Ta2O5 (Pbam): adjusting the strain along [100] under uniaxial stress to reach a given volume per atom

Using VASP and r2SCAN, we look for the strain along [100] under uniaxial stress at which the calculated volume per atom of Ta2O5 (Pbam) equals 17.494 Å³, allowing a deviation of 0.010 Å³. The calculations in this exercise can only be run at the following settings: -2, -1, 0, +1 and +2 %.

At 0 %, where we start, the calculation gives 17.299 Å³. Since the value is too low and stretching a crystal usually gives it more volume, there is no need to test settings on the other side. The next run, at +1 %, produces 17.415 Å³. Fitting a straight line through the last two runs, we expect the target at about +1.7 %, so the next run is at +2 %, the nearest possible setting. It gives 17.497 Å³. The result is within the accepted tolerance, so we can stop.

The table below lists every run described above, in the order in which it was carried out.

```json
[
  {"strain (%)": 0, "volume per atom (Å³)": 17.299},
  {"strain (%)": 1, "volume per atom (Å³)": 17.415},
  {"strain (%)": 2, "volume per atom (Å³)": 17.497}
]
```